**A crystal with a set maximum zone-centre phonon frequency without LO shift, sought among crystals of space group I422**

The 11 candidates are crystals of space group I422, and the aim is a maximum zone-centre phonon frequency without LO shift of 592.64 cm⁻¹ within 20.00 cm⁻¹. Calculations use PET-OMat-S in UPET, one candidate per run. Earlier calculations give the following values of mean nearest-neighbour distance for the candidates.

```
candidate,mean nearest-neighbour distance (Å)
NaAgB2S4,2.130
NaAuB2Te4,2.483
ScNbSn4,2.956
Al4CuRh,2.569
ScNbPb4,3.036
NaCuB2Te4,2.482
ScNbGe4,2.761
In4CuAu,2.884
Al4CuIr,2.579
Ni4BC,2.108
Al4CuAu,2.638
```

Previous results for crystals of space group I422 indicate that a larger mean nearest-neighbour distance mostly comes with a lower maximum zone-centre phonon frequency without LO shift. Candidates were chosen with this in mind.

ScNbGe4 is calculated first. Its maximum zone-centre phonon frequency without LO shift comes out as 318.39 cm⁻¹. Below target, so the next candidate has a smaller mean nearest-neighbour distance: NaAgB2S4 at 2.130 Å, giving 727.77 cm⁻¹. Above target, so the next candidate has a larger mean nearest-neighbour distance: NaCuB2Te4 at 2.482 Å, giving 602.50 cm⁻¹. This crystal matches the target, so the search is stopped. Total: three runs.